We now seek, among 10 films with (0001) faces, a crystal with a surface energy of 1.78 J/m², allowing 0.05 J/m². The surface energy is obtained with PET-MAD-S 1.6 in UPET for one candidate after another. We begin from the mean nearest-neighbour distance of the candidates, available from earlier calculations and listed below.

| candidate | crystal structure | film | mean nearest-neighbour distance (Å) |
|---|---|---|---|
| Ti3Sn(0001) | P6_3/mmc | 9.4 Å | 2.82 |
| TaGe2(0001) | P6_222 | 11.2 Å | 2.63 |
| Mg3Au(0001) | P6_3/mmc | 17.0 Å | 2.74 |
| Ag3Au(0001) | P6_3/mmc | 9.4 Å | 2.90 |
| Hf3Sb(0001) | P6_3/mmc | 5.1 Å | 2.99 |
| Ge3N4(0001) | P6_3/m | 4.7 Å | 1.78 |
| MoSi2(0001) | P6_222 | 6.6 Å | 2.53 |
| Ru(0001) | hcp | 10.7 Å | 2.60 |
| Zr(0001) | hcp | 10.3 Å | 3.07 |
| Ag3Au2(0001) | R-3m | 11.8 Å | 2.92 |

In earlier results for films with (0001) faces, the crystals whose mean nearest-neighbour distance is larger mostly have a surface energy that is lower. This trend guides the choice.

The search starts with Ru(0001). Its surface energy is 2.75 J/m².

This is too high, so the next candidate should have a larger mean nearest-neighbour distance: Zr(0001), with a mean nearest-neighbour distance of 3.07 Å. It gives 1.79 J/m².

The result meets the target of 1.78 J/m² within the tolerance, and this crystal is the one sought.